Searching crystals that contain mercury for a given mean nearest-neighbour distance

To find which of 10 crystals that contain mercury reaches a mean nearest-neighbour distance of 2.6154 Å (within 0.0300 Å), I calculated candidates one after the other using PBEsol in VASP.

Each candidate's mean atomic mass was known in advance:

\begin{tabular}{lrr}
\hline
candidate & structure & mean atomic mass (u) \\
\hline
Hg3PbF8 & Pm-3m & 80 \\
Mg6HgO7 & I4/mmm & 33 \\
ZnHg3Te2Se2 & Cm & 135 \\
Mg6CdHgF16 & C2/m & 32 \\
Hg2PbTe2Se & Cm & 157 \\
CuAgHg & Imma & 124 \\
HgSnS2 & P-4m2 & 96 \\
Cd5HgS6 & Pm & 80 \\
KHgTe & C2/m & 122 \\
ZnHg2PbTe4 & Amm2 & 148 \\
\hline
\end{tabular}

For crystals that contain mercury, previous results suggest that the mean atomic mass and the mean nearest-neighbour distance mostly rise together. Candidates with a higher mean atomic mass should therefore have a larger mean nearest-neighbour distance, and I chose on that basis.

1. The first candidate was CuAgHg, and its mean nearest-neighbour distance came out as 2.6687 Å.
2. The value was above the target. Going to a lower mean atomic mass meant HgSnS2, at 96 u, which gave 2.6174 Å.

Since this is within the tolerance, this crystal is the answer, found after two runs.